Goal: a Fermi velocity of 3.587 ×10⁵ m/s (within 0.009 ×10⁵ m/s) for CoNi (P4/mmm), to be reached by adjusting the pressure. All runs used PBEsol in FLEUR. The runs were limited to 0, 5, 10 and 15 GPa. No other settings were possible.

Started at 5 GPa. Result: 3.465 ×10⁵ m/s.

Too low. With only one point the direction was not known, so a second run followed at 15 GPa, giving 3.586 ×10⁵ m/s. This result was close enough to the target of 3.587 ×10⁵ m/s, within the tolerance, and the search was finished.